For Ti5Se4 (I4/m), I searched for the biaxial strain in the (001) plane that sets its volume per atom to 18.417 Å³, within 0.040 Å³, using r2SCAN in the unnamed plane-wave code. I could only run the calculations at -1.5, -0.75, 0, +0.75 and +1.5 %, so the answer has to come from those settings.

I started at 0 % and got 18.200 Å³. So far the value was too low. It is well established that stretching a crystal usually gives it more volume, so the next setting to try was +1.5 %, and it gave 18.586 Å³. Fitting a straight line to the last two runs points to about +0.84 %. The nearest setting, +0.75 %, gives 18.394 Å³. That is close enough to the target of 18.417 Å³, so the search ends after three runs.

Laid out in one place, and in the order in which they were made, the runs look like this.

| strain (%) | volume per atom (Å³) |
|---|---|
| 0 | 18.200 |
| 1.5 | 18.586 |
| 0.75 | 18.394 |